**Finding the thickness of a film with (11-20) faces that gives AgAu2Pd (P-6m2) a chosen mean nearest-neighbour distance**

Here we want to know what thickness of a film with (11-20) faces brings the mean nearest-neighbour distance of AgAu2Pd (P-6m2) to 2.6976 Å, within a tolerance of 0.0030 Å. Each step is a calculation with EAM using LAMMPS 22 Jul 2025. For this question, the allowed settings are 4.3, 5.8, 7.2 and 8.7 Å. A run at any other setting is not possible.

At 7.2 Å, the first run comes out at 2.7195 Å. Since the result is too high and a single run cannot show the direction, we try 5.8 Å next, which gives 2.6978 Å. We are now within the tolerance, which ends the search after two runs.